Question: which of 9 crystals of space group P-62m has a transverse speed of sound of 4.2 km/s, within 0.1 km/s? The transverse speed of sound is calculated with PET-OMat-S in UPET, one candidate at a time.

Known volume per atom, taken from earlier calculations, per candidate:

\begin{tabular}{lr}
\hline
candidate & volume per atom (Å³) \\
\hline
TiCrB & 11.042 \\
LiLaNi & 20.424 \\
HfCuSn & 18.730 \\
MnPdSi & 13.566 \\
MnFeSb & 15.775 \\
Ta3NbW2C6 & 11.248 \\
YGaPt & 19.872 \\
ThCoPb & 22.272 \\
Co9RhIr2 & 11.992 \\
\hline
\end{tabular}

For crystals of space group P-62m, earlier results indicate that the transverse speed of sound is mostly lower where the volume per atom is larger. The search uses this to decide which candidate to try. First candidate: HfCuSn, with 2.2 km/s. That is too low. So the next candidate has a smaller volume per atom: TiCrB, with 11.042 Å³. It gives 4.7 km/s. Linear estimate: a volume per atom of about 12.580 Å³. Nearest remaining candidate: Co9RhIr2, with 11.992 Å³. Result: 3.0 km/s. The last two results, joined by a straight line, point to a volume per atom of about 11.321 Å³. Ta3NbW2C6, at 11.248 Å³, is the closest left. It gives 3.6 km/s. No match found. Going by the results so far and the search rule, the wanted crystal should have a volume per atom from 11.042 Å³ to 11.248 Å³. No untried candidate has a volume per atom in this range. The closest result was 4.7 km/s, for TiCrB.